Calculations with r2SCAN in GPAW 26.7.0 are used to determine the share of Al replaced by In at which AlP (zinc blende) has a Debye temperature of 338 K, within 10 K. Because the runs were restricted to 0, 25, 50, 75 and 100 %, intermediate settings are not considered here.

The first run, at 50 %, gives 393 K.

Because the value exceeds the target and one run gives no direction, the next calculation is made at 100 %, with the result 305 K.

A straight line through the last two runs reaches the target at about 81 %. The nearest available setting is 75 %, which gives 343 K.

The result is close enough to the target value of 338 K, so the search ends after three runs.